# Finding the share of S replaced by Se that gives Na3BS3 (C2/c) the formation energy we want

We run VASP 6.6.1 with PBEsol on Na3BS3 (C2/c) and change the share of S replaced by Se until the formation energy lands on -0.857 eV/atom, within 0.010 eV/atom. Here the calculations cover 0, 33.3, 66.7, 83.3 and 100 % and no other settings.

The first run, at 66.7 %, gives -0.828 eV/atom. That is too high, and one run doesn't tell us which way to go, so we try 100 % next, which gives -0.767 eV/atom. We move away from the target with that step. So we turn around and try 0 %, which gives -0.954 eV/atom. Since 0 % and 66.7 % bracket the target, we go to 33.3 %, between the two, and get -0.889 eV/atom. Here the search runs out of settings. -0.857 eV/atom sits between what 33.3 % and 66.7 % give, and those two are neighbours, but each falls outside the tolerance. The best we have is 66.7 % at -0.828 eV/atom. A straight line between their results crosses -0.857 eV/atom near 51 %.